Using VASP at the LDA level, I search for the strain along [001] under uniaxial stress that brings the band gap of ZrPtS4 (C2/m) to 0.309 eV, with a tolerance of 0.007 eV. For the crystal structures, I relied on a prior relaxation performed with rVV10. For this question I was limited to -1.6, -0.8, 0, +0.8 and +1.6 %.

A first calculation at 0 % results in 0.268 eV. The value so far falls short of the target. To find the right direction, I make a second run at +0.8 % and find 0.254 eV. Drawing a straight line through the two most recent results, I place the target at about -2.34 %. The calculation at -1.6 %, the closest setting available, yields 0.323 eV. A straight line through the last two runs reaches the target at about -1.11 %. The nearest available setting is -0.8 %, which gives 0.290 eV. I could not find a setting that reaches 0.309 eV within the tolerance. The neighbouring settings -1.6 % and -0.8 % bracket the target, yet both miss it. I report -1.6 % as the closest, at 0.323 eV, and a straight line between the two results crosses the target at roughly -1.26 %.